# Tuning the band gap of Si3Ge3N8 (P-6) by share of Si replaced by Sn

To find the share of Si replaced by Sn at which Si3Ge3N8 (P-6) had a band gap of 1.922 eV, within 0.100 eV, a series of PBE calculations was run in the unnamed plane-wave code. Runs could be performed only at 0, 33.3, 66.7 and 100 %.

The first value obtained, at 100 %, was 0.550 eV. Since the first run was at the limit of the range and gave too low a value, every remaining candidate lay on one side of it. The following run used 66.7 % and returned 1.215 eV. A linear estimate from the last two runs put the target at about 31 %, so the next run was made at the nearest available setting, 33.3 %. It gave 1.960 eV. That value was close enough to 1.922 eV, and no further runs were made. In total the search took three runs.

Each run described above appears in the table below, ordered by when it was made.

```
share replaced (%)  band gap (eV)
100                         0.550
66.7                        1.215
33.3                        1.960
```